# Finding the pressure at which LiHf2BiO6 (I-42m) reaches a target mean nearest-neighbour distance

Calculations with PBEsol in VASP 6.6.1 were used to determine the pressure at which LiHf2BiO6 (I-42m) attains a mean nearest-neighbour distance of 2.122 Å, within 0.003 Å. Only the settings 0, 4, 8 and 16 GPa are accessible in the present set of runs.

The first run, at 0 GPa, gives 2.139 Å. At this stage the result was too high. It is known that pressure usually brings the atoms closer together, so 8 GPa was chosen next, giving 2.107 Å. Linear estimation from the last two results places the target near 4.3 GPa, so we ran 4 GPa, which yields 2.122 Å. Since this result is within the tolerance, no further runs were needed. In total, the search took three runs.